Matching a required band gap among crystals that contain arsenic

Goal: a band gap of 0.63 eV, within 0.05 eV, among 10 crystals that contain arsenic. Candidates are run singly with PBEsol in GPAW. The candidates, with their known mean atomic mass:

| candidate | structure | mean atomic mass (u) |
|---|---|---|
| Al4AsP3 | Pmm2 | 34 |
| Al8Sb4As3P | I-4m2 | 60 |
| LiAsSe2 | Cc | 60 |
| Y2AsBr3 | P4/mmm | 82 |
| Ga3AsP2 | Cmc2_1 | 58 |
| CsCdAs3O6 | R3 | 51 |
| TaAs2 | P6_222 | 110 |
| NaMg4As2P | P4/mmm | 38 |
| CsFe2As2 | I4/mmm | 79 |
| In3SbAsP | Cm | 95 |

Earlier results for crystals that contain arsenic mostly pair a higher mean atomic mass with a smaller band gap. The next candidate is chosen on that basis.

1. CsCdAs3O6 is calculated first and gives 2.49 eV.
2. The value is too high. TaAs2, whose mean atomic mass is higher at 110 u, gives 0.00 eV.
3. The last two results, joined by a straight line, point to a mean atomic mass of about 95 u. Next is In3SbAsP (95 u): 0.00 eV.
4. To raise the value, CsFe2As2 (mean atomic mass 79 u, so lower) is tried: 0.00 eV.
5. The value is too low. Al8Sb4As3P, whose mean atomic mass is lower at 60 u, gives 0.60 eV.

That meets the target within the tolerance. This crystal is the one sought, and the search ends here.